Which of 10 crystals that contain arsenic has a band gap of 0.566 eV, within 0.060 eV? To find out, we calculate the band gap for one candidate after another with rSCAN in GPAW. Before these calculations, all structures were relaxed with PBE. Each candidate's mean atomic mass is known in advance, as shown in the following table.

```
candidate    structure  mean atomic mass (u)
B4SbAs3          P-43m                 48.72
Li2ZnCdAs2       P-4m2                 56.92
LiGaAsCl    I2_12_12_1                 46.76
LiAlAs2O7           C2                 26.89
GaIn2As3            Cm                 87.35
AlPtIrAs        Pmn2_1                122.30
AlGaAsN           P3m1                 46.41
GaAuAsCl    I2_12_12_1                 94.27
Al3SbAs2          Imm2                 58.76
Cu2GeAsP          P4mm                 61.12
```

The choice is guided by a pattern seen in earlier results for crystals that contain arsenic: a higher mean atomic mass mostly comes with a smaller band gap. The first candidate is GaIn2As3, and its band gap comes out as 0.000 eV. Because the result is too low, we choose Cu2GeAsP next, whose mean atomic mass of 61.12 u is lower. Its value is 0.000 eV. Below target. The next choice is LiGaAsCl, with a lower mean atomic mass of 46.76 u. Its result is 1.428 eV. A straight line through the last two results puts the target at a mean atomic mass of about 55.43 u. Of the remaining candidates, Li2ZnCdAs2 comes nearest with 56.92 u, and it gives 0.575 eV. Since the result agrees with the target value, 0.566 eV, within the tolerance, this is the crystal we wanted.